Using GLLB-SC in GPAW, the minimum direct gap of 12 crystals that contain germanium is calculated one candidate at a time until one lies within 0.100 eV of 0.776 eV. Before these calculations, all structures had been relaxed with rev-vdW-DF2. The following table lists the mean atomic mass of each candidate, which is already available.

| candidate | structure | mean atomic mass (u) |
|---|---|---|
| Ge2SbAsTe5 | P3m1 | 109 |
| Ge2Sb2S5 | P-3m1 | 61 |
| Ge4Te3S | Pm | 88 |
| Ge2NF | Pmn2_1 | 45 |
| GeI2 | R-3m | 109 |
| TiGeO3 | R-3 | 34 |
| CdGeSn2O4 | Cm | 61 |
| Ge8Te4Se3S | Pm | 85 |
| GeF2 | fluorite | 37 |
| Sc2Ge2Se5 | P-3m1 | 70 |
| Sc2Ge2Te5 | P-3m1 | 97 |
| Sc2Ge2S5 | P-3m1 | 44 |

Since earlier results for crystals that contain germanium mostly pair a higher mean atomic mass with a smaller minimum direct gap, the candidates are chosen accordingly.

The first candidate is TiGeO3, with a minimum direct gap of 2.461 eV. This is too high, so a crystal with a higher mean atomic mass is next: CdGeSn2O4, with a mean atomic mass of 61 u. It gives 2.367 eV. Above the target, the search moves to a higher mean atomic mass and takes Ge4Te3S (88 u). This gives 0.618 eV. A linear estimate from the last two results places the target near a mean atomic mass of 86 u. The closest remaining candidate is Ge8Te4Se3S, at 85 u, with 0.732 eV. At 0.732 eV, the result for Ge8Te4Se3S satisfies the target of 0.776 eV. In total, four runs were made.